# Biaxial strain in the (0001) plane required for a target minimum direct gap in HfCdB2O6 (R-3)

At which biaxial strain in the (0001) plane does the minimum direct gap of HfCdB2O6 (R-3) come to 4.27 eV, within 0.02 eV? Calculations with PBEsol in GPAW 26.7.0 answer this. Runs are possible at 0, +0.8, +1.6 and +2.4 % and at no other setting.

The search begins at 0 %. The result is 4.51 eV.

The starting setting sat at the edge of what is available, and the value it produced is too high. That leaves only settings on one side. Running +1.6 % next gives 4.27 eV.

This meets the tolerance, and no further runs are needed.